The density of MgZn2O3 (P6_3mc) is to reach 4.532 g/cm³ within 0.008 g/cm³. The biaxial strain in the (10-10) plane needed is found by calculations with CHGNet 0.3.0 in the chgnet package. Of all settings, only 0, +1, +2 and +3 % can be used for runs.

First run at 0 % gives 4.552 g/cm³. +1 % comes next, because the value is too high and stretching a crystal usually lowers its density. It yields 4.511 g/cm³. The available settings cannot reach 4.532 g/cm³ within tolerance. It falls between the results for the neighbours 0 % and +1 %, of which 0 % is nearer at 4.552 g/cm³. Linear interpolation suggests a setting of about +0.5 %.